This entry records a search for the biaxial strain in the (0001) plane that brings the density of SnSeS (P6_3mc) to 5.50 g/cm³, with a tolerance of 0.01 g/cm³. Each run uses LDA in CP2K 2026.2. Runs can be carried out at -0.8, 0, +0.8 and +1.6 %, and nowhere in between.

The search begins at 0 %, which gives 5.54 g/cm³. At this stage the result is too high. It is known that stretching a crystal usually lowers its density, so the search moved to +1.6 %, which gave 5.46 g/cm³.

The last two runs, joined by a straight line, reach the target at approximately +0.80 %. The next run is therefore at +0.8 %, which gives 5.50 g/cm³. That is close enough to the target of 5.50 g/cm³, and the search stops after three runs.